Target: lattice parameter b of Li2MgSnS4 (Pc) equal to 7.03 Å ± 0.02 Å, varying the share of S replaced by Se. Method: PBEsol, run in GPAW. The set of permitted settings is restricted to 0, 12.5, 50, 75 and 100 %.

The first run, at 12.5 %, gives 6.91 Å. Too low. With one point the direction is undetermined, so the next run is at 0 %: 6.86 Å. The linear estimate based on the last two runs is 43 %. At 50 %, the nearest setting available, the result is 7.04 Å. The tolerance is met, and no further runs are needed. The search took three runs.